Here the task is to pick, out of 13 crystals that contain vanadium, one whose formation energy is −0.58 eV/atom, within 0.04 eV/atom. Each candidate is run separately with SevenNet-l3i5 in SevenNet 0.13.0. The table below lists the volume per atom of each candidate, as known from earlier calculations.

| candidate | volume per atom (Å³) |
|---|---|
| VPd3 (Cu3Au type) | 14.902 |
| V2Pd3PtGe2 (Pm) | 15.011 |
| Ta3Nb4VN8 (Cm) | 10.838 |
| VRuCN (P3m1) | 9.729 |
| VCo2Si (Heusler) | 11.423 |
| Nb3VCN3 (P3m1) | 10.686 |
| TaVCo6 (P-6m2) | 11.498 |
| Ta3VC4 (Cmmm) | 10.796 |
| HfTiVN3 (P-3m1) | 9.991 |
| VWCN (Pmm2) | 9.703 |
| V2CoNiSi8 (R3m) | 13.784 |
| ZrVMo2 (P2/m) | 16.660 |
| VPt3 (Cu3Au type) | 15.126 |

Going by earlier results for crystals that contain vanadium, those with a larger volume per atom mostly have a higher formation energy. This guides which one to try.

First up is VPd3, which gives −0.23 eV/atom.

That is too high, so a crystal with a smaller volume per atom comes next: V2CoNiSi8, whose volume per atom is 13.784 Å³. It gives −0.36 eV/atom.

Based on a straight line through the previous two results, a volume per atom of about 11.892 Å³ should do it. That makes TaVCo6 (11.498 Å³) the best choice left, and it gives −0.22 eV/atom.

Here TaVCo6 breaks the rule of thumb, moving away from the target, so more than volume per atom matters. To bring the value down, VRuCN is next, as its volume per atom is smaller (9.729 Å³). The result is −0.17 eV/atom.

That moved away from the target for VRuCN, so the rule based on volume per atom clearly has limits. With the last result too high, VWCN follows (volume per atom 9.703 Å³, which is smaller), and it gives −0.55 eV/atom.

With that, the search is over, since this crystal meets the target within tolerance.